This section determines, by vdW-DF-C09 calculations in SIESTA, the strain along [010] under uniaxial stress that brings the transverse strain of Al3AsPN (Imm2) to -0.172 % within 0.030 %. Calculations are available only at the following settings: -1, -0.5, +0.5 and +1 %.

At +1 % the calculation yields -0.327 %. It is known that a crystal that is stretched in one direction usually shrinks across it. With the present value too low, the next run uses -0.5 % and gives 0.164 %. Assuming a straight line through the last two results, the target lies near +0.53 %. The run is made at the closest available setting, +0.5 %, and gives -0.162 %. The result lies within the tolerance, so the search ends here.